# Dependence of the minimum direct gap of AlGa4P5 (Cm) on the biaxial strain in the (001) plane

This section determines the biaxial strain in the (001) plane that brings the minimum direct gap of AlGa4P5 (Cm) to 1.89 eV, to within 0.02 eV, using PBE as implemented in VASP. Calculations are available only at the settings -1, 0, +1 and +2 %.

Starting at 0 %, the calculation produces 1.83 eV.

This is too low. A single run does not show which way the setting should move, so a second run is made at +1 %. It gives 1.66 eV.

The value moved away from the target. The search therefore turns to the other side, and a run at -1 % gives 1.90 eV.

Since this value is within the tolerance of the target value, no further runs are needed.